### Search among crystals that contain oxygen for a given band gap

This search covers 11 crystals that contain oxygen. It seeks a band gap of 5.627 eV (tolerance 0.200 eV) and calculates it with LDA in SIESTA 5.4.2 for one candidate at a time. Structures were relaxed beforehand with PBE.

Each candidate's mean atomic mass is known beforehand, as listed below.

```
candidate	structure	mean atomic mass (u)
SiO2	P3_121	20.03
LiMoP2O8	P2_1/c	24.40
Sr2ZrRuO6	I4/m	46.35
TiO2	I4_1/amd	26.62
Ba2SrTi3O9	Cmmm	43.32
Li4B2O5	C2/c	11.76
SiGeN2O	Cc	28.95
SrHfAl2O6	Imm2	41.61
Sc3GaO6	R3	30.06
MgZnSi2O6	Pmc2_1	24.18
Ba2MnMoO6	I4/mmm	52.15
```

Earlier results for crystals that contain oxygen show that those with a higher mean atomic mass mostly have a smaller band gap. This guides the choice here. The first candidate is SiGeN2O. Its band gap comes out at 3.629 eV. Too low. Next comes SiO2, with a lower mean atomic mass of 20.03 u, giving 5.517 eV. SiO2 meets the target with 5.517 eV, after two runs.